Search over biaxial strain in the (0001) plane for a set in-plane stress in PdTe2 (CdI2 type)

PET-MAD-S 1.6 calculations in UPET are used to find the biaxial strain in the (0001) plane that gives PdTe2 (CdI2 type) an in-plane stress of 1.311 GPa. A result within 0.200 GPa counts as a match. The choice of setting is limited to -2.4, -1.2, +1.2 and +2.4 %.

The search starts at +2.4 %. The result there is 2.380 GPa. The last result was too high. The choice of the next setting follows from the fact that more stretching needs more tensile stress. That setting is -1.2 %. It yields -1.280 GPa. By a straight line through the last two results, the target lies at about +1.3 %. +1.2 % is the nearest setting that can be used. It gives 1.240 GPa. This lies close enough to the target of 1.311 GPa. The search stops after three runs.